At which biaxial strain in the (110) plane does the volume per atom of AlGaNi2 (P4/mmm) come to 12.15 Å³, within a tolerance of 0.01 Å³? To answer this, a series of PBE calculations was run in Quantum ESPRESSO 7.5. Calculations are available only at -2, -1, 0, +1 and +2 %, so the answer can be given only in terms of these settings.

The first setting tried is 0 %, which gives 12.26 Å³. The value obtained so far is too high, and since stretching a crystal usually gives it more volume, the next run was placed at -2 %, which gave 12.15 Å³. This lies within the tolerance of the target, and the search therefore ends here.